For TiS2 (single layer) we are looking for the biaxial strain in its plane that gives a film height of 2.75 Å, with a tolerance of 0.01 Å. The calculations use r2SCAN in GPAW. The settings we can run are 0, +1, +2 and +3 %, and those are the only ones available to us.

Starting at 0 %, we get 2.81 Å. Since the first run sat at one end of the range and its value was already too high, there is only one direction left to go. So we move to +1 %, which gives 2.78 Å.

If we draw a straight line through the last two points, it hits the target near +2.0 %. So we run at +2 %, the closest available setting, and get 2.75 Å. That falls within the tolerance, so we are done.